**A wanted effective hole mass sought among crystals that contain chlorine**

The search concerns 10 crystals that contain chlorine, of which one with an effective hole mass of 0.246 mₑ (within 0.030 mₑ) is wanted. Each effective hole mass is calculated separately with GLLB-SC in GPAW 26.7.0. The crystal structures had been relaxed beforehand with r2SCAN. The table below lists the minimum direct gap of the candidates as known from earlier calculations.

```
candidate,structure,minimum direct gap (eV)
Cu4I3Cl,P-43m,2.4
Cu4ICl3,P-43m,2.3
CuCl,zinc blende,2.5
GeClF,P4/nmm,4.8
Cd4Bi6ICl,C2,0.8
SnBrCl,Cmmm,3.1
PbClF,P4/nmm,6.0
LiCl,rock salt,10.5
PbBrCl,Cmmm,4.7
Cs2AgSbCl6,Fm-3m,3.4
```

For crystals that contain chlorine, a larger minimum direct gap has mostly been found together with a larger effective hole mass. The next candidate is chosen on this basis. PbClF is calculated first and yields 1.094 mₑ. This is too high, so a crystal with a smaller minimum direct gap is taken next: Cu4ICl3, with 2.3 eV. It gives 0.774 mₑ. The value lies above the target. The next candidate, Cd4Bi6ICl, has a smaller minimum direct gap (0.8 eV) and yields 0.262 mₑ. The target value of 0.246 mₑ is reached with this crystal, after three runs in total.